Which of the 14 films that contain zinc reaches a surface energy of 1.557 J/m², within 0.040 J/m²? We answer this by calculating candidates one at a time with SevenNet-0 in SevenNet 0.13.0. For each candidate, the mean nearest-neighbour distance is known from previous calculations, as listed below.

| candidate | crystal structure | film | mean nearest-neighbour distance (Å) |
|---|---|---|---|
| Zn5HgTe6(010) | Cm | 19.5 Å | 2.667 |
| LuZnCuAs2(11-20) | P3m1 | 8.1 Å | 2.522 |
| Zn5Te4Se(11-20) | R3m | 6.4 Å | 2.567 |
| Zn2Al3(001) | C2/m | 6.0 Å | 2.731 |
| Zn2CdO3(010) | Imm2 | 20.4 Å | 2.014 |
| ZnCo3Si5(11-20) | P3m1 | 5.7 Å | 2.285 |
| ZnSiO3(100) | C2/m | 17.6 Å | 1.811 |
| ZnCuTe2(11-20) | P3m1 | 8.3 Å | 2.561 |
| Zn4HgS5(11-20) | R3m | 3.8 Å | 2.299 |
| MgZn3S4(100) | Pmn2_1 | 5.7 Å | 2.311 |
| Zn3GeO4(11-20) | R3m | 5.1 Å | 1.905 |
| ZnHgS2(11-20) | P3m1 | 5.9 Å | 2.361 |
| MgZnO2(001) | I4_1/amd | 6.5 Å | 2.118 |
| MgZnCdO3(11-20) | P3m1 | 7.9 Å | 1.988 |

For films that contain zinc, previous results suggest that the mean nearest-neighbour distance and the surface energy tend to move in opposite directions: a larger mean nearest-neighbour distance mostly means a lower surface energy. The search makes use of this. The search begins with Zn2CdO3(010), with a surface energy of 0.805 J/m². Since the value is too low, we picked ZnSiO3(100), which has a smaller mean nearest-neighbour distance of 1.811 Å. The result is 1.566 J/m². This crystal meets the target within the tolerance, so no further candidates were needed after two runs.